The task is to find, among 9 strontium-doped crystals, one whose change in volume per atom equals 1.164 % within 0.200 %. Each candidate is calculated in turn with the unnamed plane-wave code at the r2SCAN level. The distance to the site's neighbours of each candidate is known from earlier calculations and is listed in the following table.

```
candidate	crystal structure	defect	mean distance to neighbours (Å)
Ca2NbBiO6	Amm2	Sr-doped, cell of 40 atoms	2.518
K4ZnP2	R-3m	Sr-doped, cell of 28 atoms	3.623
BaCuSi2P3	P2_1/m	Sr-doped, cell of 42 atoms	3.358
YP5	P2_1/m	Sr-doped, cell of 36 atoms	3.131
YTaO4	P2/c	Sr-doped, cell of 24 atoms	2.509
K2NbSbO6	Pmm2	Sr-doped, cell of 40 atoms	2.777
MoP	WC type	Sr-doped, cell of 36 atoms	2.659
AcBa3	P6_3/mmc	Sr-doped, cell of 24 atoms	4.321
Ac2ZnPb	Heusler	Sr-doped, cell of 32 atoms	3.523
```

For strontium-doped crystals, a smaller change in volume per atom has mostly been found together with a larger distance to the site's neighbours in earlier results, and candidates are chosen on this basis. The first candidate is Sr-doped K4ZnP2, and its change in volume per atom comes out as -1.149 %. The value falls short of the target. Next, Sr-doped K2NbSbO6 is chosen for its smaller distance to the site's neighbours (2.777 Å), and 2.117 % is obtained. A straight line through the last two results puts the target at a distance to the site's neighbours of about 3.024 Å. Of the remaining candidates, Sr-doped YP5 comes nearest (3.131 Å) and gives 1.400 %. By a straight line through the last two points, the target lies near a distance to the site's neighbours of 3.248 Å. Sr-doped BaCuSi2P3, with 3.358 Å, comes closest and gives -1.077 %. On the basis of the results obtained and the rule by which the search was guided, the wanted crystal is expected to have a distance to the site's neighbours between 3.131 Å and 3.358 Å. No untried candidate falls within this range, and the search is therefore closed without a match. The closest result, 1.400 %, was obtained for Sr-doped YP5.